### Which of the crystals of space group Pmn2_1 that contain phosphorus has the required minimum optical phonon frequency

Our task is to find, among 11 crystals of space group Pmn2_1 that contain phosphorus, a crystal whose minimum optical phonon frequency equals 49.95 cm⁻¹ within 5.00 cm⁻¹. Calculations with PBEsol in VASP are carried out for one candidate at a time. The table below lists the volume per atom of the candidates, as obtained in earlier calculations.

<table>
<tr><th>candidate</th><th>volume per atom (Å³)</th></tr>
<tr><td>Li3PO4</td><td>9.647</td></tr>
<tr><td>ScAlAsP</td><td>22.192</td></tr>
<tr><td>AlSbAsP</td><td>24.572</td></tr>
<tr><td>In2PBr</td><td>26.629</td></tr>
<tr><td>In2PN</td><td>19.834</td></tr>
<tr><td>RuAsP</td><td>15.412</td></tr>
<tr><td>FePI</td><td>17.376</td></tr>
<tr><td>GaInAsP</td><td>23.969</td></tr>
<tr><td>GaAlP2</td><td>20.280</td></tr>
<tr><td>Ru2AsP</td><td>14.020</td></tr>
<tr><td>B2PN</td><td>8.551</td></tr>
</table>

The choice is guided by a tendency seen in earlier results for crystals of space group Pmn2_1 that contain phosphorus: a larger volume per atom mostly goes with a lower minimum optical phonon frequency.

The first candidate is In2PN. Its minimum optical phonon frequency comes out as 41.87 cm⁻¹. Too low a value calls for a smaller volume per atom. The next candidate is RuAsP, at 15.412 Å³, and it yields 133.82 cm⁻¹. Since the value is too high, the next candidate should have a larger volume per atom. We choose FePI (17.376 Å³), which gives 116.69 cm⁻¹. With these results in hand, the search ends without a match. Taken together with the rule that guided the search, the evidence places the wanted crystal's volume per atom between 17.376 Å³ and 19.834 Å³, yet none of the untried candidates falls in that interval. The closest value found was that of In2PN, at 41.87 cm⁻¹.